### A target density among crystals that contain niobium

Which of 12 crystals that contain niobium has a density of 7.9 g/cm³, within 0.2 g/cm³? We calculate the density for one candidate at a time, with HSE06 in the unnamed code. The table gives the known mean atomic mass of each candidate.

| candidate | mean atomic mass (u) |
|---|---|
| Nb2PtSi2 (Immm) | 87 |
| Ti2Nb (Cmcm) | 63 |
| Rb2KTaNb2O9 (P3m1) | 48 |
| NbN (WC type) | 53 |
| NbRh3 (Cu3Au type) | 100 |
| TaNb2N3 (R32) | 68 |
| ZrNbV4 (Cm) | 65 |
| NbCuN2 (R-3m) | 46 |
| Nb2Ru (I4/mmm) | 96 |
| NbW4Mo (C2/m) | 154 |
| Mg2NbO3 (P-3m1) | 32 |
| NbMoAs4 (P2/m) | 81 |

Earlier data on crystals that contain niobium show a trend. Those with a higher mean atomic mass mostly also have a higher density. We let this trend guide the search.

ZrNbV4 goes first. It gives 6.9 g/cm³.

Below the target. Next comes NbMoAs4, with a higher mean atomic mass of 81 u. It gives 7.9 g/cm³.

That matches the target of 7.9 g/cm³, and we stop here after two runs.